# Finding a crystal of chosen density among crystals of space group Pmm2 that contain oxygen

Among 14 crystals of space group Pmm2 that contain oxygen, the task is to find a crystal whose density is 7.81 g/cm³ to within 0.20 g/cm³. The density is calculated with MACE-MPA-0+D3(BJ), in MACE, candidate by candidate. Known values of mean atomic mass for all candidates are as follows.

| candidate | mean atomic mass (u) |
|---|---|
| TiZnCl2O2 | 36.02 |
| HfSnPb2O6 | 80.76 |
| SrZrTiPbO6 | 52.99 |
| Ca2ScNbO6 | 31.40 |
| BaSrZrTiO6 | 46.00 |
| HfTiPb2O6 | 73.68 |
| BaSn2PbO6 | 67.79 |
| Zn2Cd2GePbO8 | 54.53 |
| Ca2ZrTiO6 | 31.52 |
| Hf3TiO8 | 59.28 |
| TaVO5 | 44.56 |
| ZrHfSeO3 | 66.11 |
| BaHf2SnO6 | 70.90 |
| Li2TaNbO6 | 38.37 |

Among crystals of space group Pmm2 that contain oxygen, a higher mean atomic mass has mostly gone with a higher density in earlier results. The choice follows this.

1. First comes Ca2ZrTiO6. Its density is 3.86 g/cm³.
2. Below target. Next is ZrHfSeO3, whose mean atomic mass is higher, at 66.11 u. It returns 6.84 g/cm³.
3. By a linear estimate, the target corresponds to a mean atomic mass of about 77.37 u. Of the remaining candidates, HfSnPb2O6 is closest at 80.76 u. Its result is 9.50 g/cm³.
4. A linear estimate from the last two results places the target near a mean atomic mass of 71.45 u. The closest remaining candidate is BaHf2SnO6, at 70.90 u, which gives 8.07 g/cm³.
5. The straight line through the two latest results meets the target at a mean atomic mass near 69.11 u. The next candidate, BaSn2PbO6 (67.79 u), returns 7.92 g/cm³.

The search ends with this crystal, which meets the target after five runs.